# Sn (I4_1/amd): determination of the pressure that yields a specified lattice parameter a

The target is a lattice parameter a of 5.7516 Å ± 0.0040 Å for Sn (I4_1/amd). The pressure is varied, and each setting is evaluated with LDA+SOC in VASP 6.6.1. Only the settings 0, 1, 2 and 3 GPa can be used for the runs.

The first setting tested was 0 GPa, giving 5.7801 Å. Because pressure usually shortens the lattice parameters, a result that is too high indicates on which side the next setting lies. 1 GPa was therefore run, giving 5.7507 Å. With this result inside the tolerance, the search was concluded after two runs. Interpolation between the runs indicates that exactly 5.7516 Å would be reached at about 0.97 GPa.